Target: a mean nearest-neighbour distance of 2.146 Å for ZrTi2MoN4 (R3m), within 0.001 Å. Setting to vary: shear strain between [0001] and [1-100]. Each value is calculated with PET-MAD-S 1.6 in UPET 0.3.1. The setting is limited to a fixed set. It can take 0, +1.12, +2.25 and +3.38 %, and nothing in between.

The search begins at 0 %, where the value is 2.158 Å. The first run used the setting at one end of the range, and its value came out too high. Only settings on one side remain, so +1.12 % is next. It gives 2.152 Å. A straight line through the last two runs reaches the target at about +2.2 %. The nearest available setting is +2.25 %. It gives 2.146 Å. The result lies within the tolerance, so the search is over.